**The volume per atom across crystals that contain zirconium: a search for one value**

Our goal is a volume per atom of 17.8 Å³, within 0.5 Å³, among 13 crystals that contain zirconium. We compute the volume per atom of one candidate after another with PBE in VASP. Our starting point is the mean atomic mass of each candidate, listed below.

```
candidate         mean atomic mass (u)
MgZrF6 (Fm-3m)                    28.7
ZrZnN (P4/nmm)                    56.9
ZrTa (CsCl type)                 136.1
Zr3H (P6_3/mmc)                   68.7
Zr3C2N (P6/mmm)                   52.0
ZrH (Cccm)                        46.1
ZrP2 (P6/mmm)                     51.1
ZrH5 (Cmm2)                       16.0
Ca3Zr (P4/mmm)                    52.9
ZrHf2Ge3 (P4mm)                  111.0
CaZrSe3 (I4/mcm)                  73.6
Zr3W4Se (P4/mmm)                 136.0
ZrTiN (P4/mmm)                    51.0
```

Earlier results for crystals that contain zirconium show that those with a higher mean atomic mass mostly have a larger volume per atom. We use this to guide the choice.

The first candidate is ZrH. It gives 13.1 Å³.

The result falls short, so we pick CaZrSe3, whose mean atomic mass is higher at 73.6 u. We obtain 26.7 Å³.

The last two results, on a straight line, place the target at a mean atomic mass near 55.6 u. ZrZnN lies closest with 56.9 u and gives 13.5 Å³.

We fit a straight line to the last two results and read off a mean atomic mass of about 62.3 u. Next is Zr3H, whose mean atomic mass of 68.7 u is closest. It gives 19.5 Å³.

The four runs do not produce a match. We expect the wanted crystal to have a mean atomic mass between 56.9 u and 68.7 u, based on the results so far and the guiding rule, yet no untried candidate falls between these values. The closest result remains 19.5 Å³, for Zr3H.